### Finding the share of Se replaced by S that gives Ge3Sb2Te3Se3 (Cm) the wanted mean nearest-neighbour distance

The question here is at which share of Se replaced by S the mean nearest-neighbour distance of Ge3Sb2Te3Se3 (Cm) reaches 2.596 Å, within 0.006 Å. Calculations with PET-MAD-S 1.6 in UPET are used to answer it. Only the settings 0, 33.3, 66.7 and 100 % can be used for the calculations.

Starting at 33.3 %, the calculation gives 2.637 Å. The result is too high. To see which way to move, a second run is made at 66.7 %, giving 2.596 Å. That result is close enough to 2.596 Å, and the search stops.